At which biaxial strain in the (0001) plane does MgSiAsP (R3m) reach a strain normal to the plane of 0.85 %, within 0.20 %? We answer that by running PET-MAD-S 1.6 calculations in UPET. Keep in mind that the choices are -3, -1.5, +1.5 and +3 %. We can't do a run at any other setting.

Starting at -3 %, we get 1.61 %. The value so far is too high, and we know that a crystal that is stretched in a plane usually gets thinner across it. That points us to +1.5 %, which gives -0.81 %. If you draw a straight line through the last two points, it reaches the target near -1.6 %. So we go to -1.5 %, the closest available, and get 0.78 %. So we're within the tolerance, and that ends the search.